The goal was to identify which of 8 crystals that contain zinc has an elastic constant C12 of 46 GPa to within 1 GPa. For this purpose, the elastic constant C12 was calculated with Stillinger-Weber in LAMMPS, one candidate after another.

The candidates and their volume per atom, taken from earlier calculations, are summarised in the following table.

| candidate | structure | volume per atom (Å³) |
|---|---|---|
| Zn7Se5S2 | R3m | 21.9 |
| Zn4Hg4Te3SeS4 | P3m1 | 26.0 |
| Zn4Cd3Se3S4 | R3m | 23.1 |
| Zn2Cd3Te3S2 | R3m | 27.5 |
| Zn3Hg3Te5S | P3m1 | 29.1 |
| Zn2Cd2Te2SeS | P3m1 | 27.3 |
| Zn4Hg4TeSe3S4 | P3m1 | 24.7 |
| Zn3Cd5Se7S | R3m | 25.4 |

For crystals that contain zinc, a larger volume per atom has mostly been found alongside a lower elastic constant C12 in earlier results, which informed the order in which candidates were examined.

The first candidate, Zn3Cd5Se7S, gives an elastic constant C12 of 41 GPa. As the value lies below the target, the search continued with Zn4Cd3Se3S4, which has a smaller volume per atom of 23.1 Å³ and gives 46 GPa. This candidate is accordingly the crystal in question, which brought the search to an end.